A search of crystals that contain tin for a prescribed band gap

This entry searches 15 crystals that contain tin for a band gap of 2.4 eV, allowing a deviation of 0.2 eV. Each candidate is calculated separately with GLLB-SC in GPAW 26.7.0. Before these calculations, the structures were relaxed with a different method, PBEsol. Known in advance for all candidates is the mean atomic mass, as listed here:

| candidate | mean atomic mass (u) |
|---|---|
| TiSnS4 (I-4) | 49.1 |
| GeSnO4 (Pnc2) | 42.6 |
| Si2Ge3Sn (I-4m2) | 65.5 |
| CaGaSnH (P3m1) | 57.4 |
| Si2Ge3Sn (C222) | 65.5 |
| GeSnC2 (Cm) | 53.8 |
| SrSnO3 (cubic perovskite) | 50.9 |
| Cd2Sn2SeS3 (Cm) | 79.7 |
| SnC (P3m1) | 65.4 |
| CsRbSnF6 (P3m1) | 50.1 |
| ZrSnO4 (I-4m2) | 45.7 |
| Ge3SnO8 (P2) | 38.7 |
| SnSO (P2_13) | 55.6 |
| SiGe2Sn3N8 (Pm) | 45.8 |
| MgSnB2O6 (R-3) | 26.1 |

Within crystals that contain tin, earlier calculations show that a smaller band gap mostly accompanies a higher mean atomic mass. Candidates are chosen with this in mind.

Starting with Si2Ge3Sn (C222), one obtains a band gap of 0.6 eV. The value lies below the target. The search therefore turns to CaGaSnH, whose mean atomic mass of 57.4 u is lower, and obtains 0.7 eV. Being too low, this result points to a crystal with a lower mean atomic mass. The choice falls on TiSnS4 (49.1 u), which yields 2.0 eV. A straight line through the last two results places the target at a mean atomic mass of about 46.5 u. Of the remaining candidates, SiGe2Sn3N8 comes nearest (45.8 u), and it gives 2.4 eV. This crystal therefore meets the requirement, and the search ends.